**Searching crystals that contain magnesium for a chosen band gap**

Using PBEsol in SIESTA, we will calculate the band gap of 17 crystals that contain magnesium one by one until we find one at 1.54 eV, allowing a deviation of 0.10 eV. These calculations start from structures that had already been relaxed with PBE.

The following table shows the mean atomic mass of each candidate, known in advance.

```
candidate	structure	mean atomic mass (u)
Y4MgScOs2	R-3m	101
K2MgGeO4	F-43m	30
MgCdSn2PbS5	Fmm2	74
Mg3ZnSeS3	Amm2	39
Mg5Zn2O7	C2/m	26
Li2MgMn3O8	R-3m	24
MgSiN2	Pna2_1	20
Mg6TeSe2S3	P4/mmm	44
Mg2Zn2Ge3SnO12	R3	35
MgPtSb	half-Heusler	114
Sr2MgReO6	Fm-3m	48
Mg6BiSbAs2	C2	63
MgGa2O4	spinel	33
Mg2Ga3InO8	R-3m	36
MgBe2Pb2S5	C2/m	62
Li2Mg3As2Te	P4/mmm	46
MgCuO2	P4/mmm	30
```

What do earlier results for crystals that contain magnesium tell us? Mostly, a higher mean atomic mass goes together with a smaller band gap, and we will let this guide the choice.

As a first try, Mg6BiSbAs2 gives 0.51 eV.

Because the result is too low, we choose Mg6TeSe2S3, whose mean atomic mass of 44 u is lower. Its result is 1.49 eV.

This is the crystal we were looking for, so the search is finished.